### Finding the biaxial strain in the (110) plane that gives Sr2TaGaO6 (Fm-3m) a target band gap

We want the biaxial strain in the (110) plane at which Sr2TaGaO6 (Fm-3m) has a band gap of 3.97 eV, to within 0.01 eV. The runs use RPBE in GPAW 26.7.0. Structure relaxation was done separately, with PBEsol. The available settings are 0, +1, +2 and +3 %. There are no runs at any other setting.

At 0 %, the result is 4.06 eV.

We started at one end of the settings and landed too high. So the search continues on the only side left, with +1 %, giving 3.96 eV.

This lies within the tolerance of the target, and the search is done.